The task is to find, among 13 crystals that contain hafnium, a crystal with a minimum direct gap of 3.891 eV, within 0.100 eV. The minimum direct gap is computed for one candidate after another, using WC in Quantum ESPRESSO.

Earlier calculations provide one number per candidate, the volume per atom. The table shows them.

\begin{tabular}{lrr}
\hline
candidate & structure & volume per atom (Å³) \\
\hline
HfSiO4 & I4\_1/amd & 10.74 \\
ZrHfS4 & P-4m2 & 19.99 \\
ZrHfSe4 & P-4m2 & 23.24 \\
HfCoBi & half-Heusler & 19.23 \\
SrHfO3 & cubic perovskite & 13.90 \\
Hf3N4 & Fd-3m & 13.06 \\
HfO2 & P4\_2/mnm & 12.51 \\
HfO2 & rutile & 12.41 \\
HfSnO4 & P4/mmm & 10.88 \\
RbLaHf2O6 & P4/mmm & 13.81 \\
HfSiC2 & P6\_3mc & 13.09 \\
ZrHfO4 & P-4m2 & 11.04 \\
HfSO & P2\_13 & 15.08 \\
\hline
\end{tabular}

Earlier results give us a guide for crystals that contain hafnium. In them, the volume per atom and the minimum direct gap mostly move in opposite directions. So a larger volume per atom points to a smaller minimum direct gap.

1. Step 1: calculate Hf3N4. The result is 0.989 eV.
2. That value is too low. A smaller volume per atom should help, so we try HfSiO4 (10.74 Å³). The result is 5.792 eV.
3. We draw a straight line through the last two results. It reaches the target near a volume per atom of 11.66 Å³. The closest candidate left is ZrHfO4 (11.04 Å³), which gives 4.340 eV.
4. We are above the target. We therefore move to a larger volume per atom. The candidate HfO2 (rutile) has 12.41 Å³ and gives 3.927 eV.

This is within the tolerance. So this crystal is the one we were looking for.